ZnHgTeSe (R3m): the strain along [0001] under uniaxial stress is sought at which the maximum zone-centre phonon frequency without LO shift equals 187 cm⁻¹ within 1 cm⁻¹. Runs use MACE-MPA-0 in MACE. Runs are available only at -3, -2, -1 and 0 %.

At -3 % the result is 194 cm⁻¹. Run one sat at the edge of the available settings and came out too high. With one side left to search, -1 % is next. Result: 187 cm⁻¹. This meets the target of 187 cm⁻¹ within tolerance, so no further runs are needed.